The mean nearest-neighbour distance of MnNiPd2 (Pmm2) depends on the shear strain between [100] and [010], and PBEsol runs in VASP are used to find where it reaches 2.5672 Å, within 0.0010 Å. Calculations can be performed at 0, +1.8, +3.6 and +5.4 % only.

The first run, at 0 %, gives 2.5717 Å.

With the first run at an end of the range and its value too high, only one direction is left to explore. The workflow continues with +1.8 %: 2.5669 Å. The target of 2.5672 Å is met within the tolerance after two runs.